We wish to identify which of 14 crystals that contain silicon comes within 6 GPa of a bulk modulus of 159 GPa. Each candidate is calculated separately in UPET with PET-OMAD-S.

The following table gives the formation energy for every candidate. These values were obtained in earlier calculations.

| candidate | formation energy (eV/atom) |
|---|---|
| PdPt3Si4 (Pm) | -0.71 |
| CaSi (Cmcm) | -0.59 |
| ZrTaMo2Si8 (C222) | -0.54 |
| Ta3SiGe2 (P-3m1) | -0.05 |
| WMo2Si5Ge (Cm) | -0.48 |
| Si3Pb3N8 (P-6) | 0.03 |
| ZrTiWSi6 (P2) | -0.56 |
| SiGe2Sn3 (Imm2) | 0.09 |
| Si4GeC (P-1) | 0.10 |
| TiRu4Si3 (Im-3m) | -0.83 |
| Ag6SiSb (Pmm2) | 0.09 |
| HfSi5C6 (R3) | -0.16 |
| Ru4Si3Ge (R3) | -0.61 |
| SiGePbC (R3m) | 0.60 |

For crystals that contain silicon, earlier results suggest a simple rule: where the formation energy is higher, the bulk modulus is mostly lower. We let this rule guide the search.

1. For the first run we choose TiRu4Si3, and obtain 249 GPa.
2. This is too high, so we next choose a crystal with a higher formation energy: HfSi5C6, whose formation energy is -0.16 eV/atom. It gives 194 GPa.
3. A linear estimate from the last two results suggests a formation energy of roughly 0.27 eV/atom. Among those left, Si4GeC is the nearest, at 0.10 eV/atom. Its result is 109 GPa.
4. The last two results define a straight line, which reaches the target at a formation energy of approximately -0.05 eV/atom. The remaining candidate nearest to this is Ta3SiGe2, with -0.05 eV/atom, and it gives 156 GPa.

This crystal meets the target within the tolerance, which concludes the search.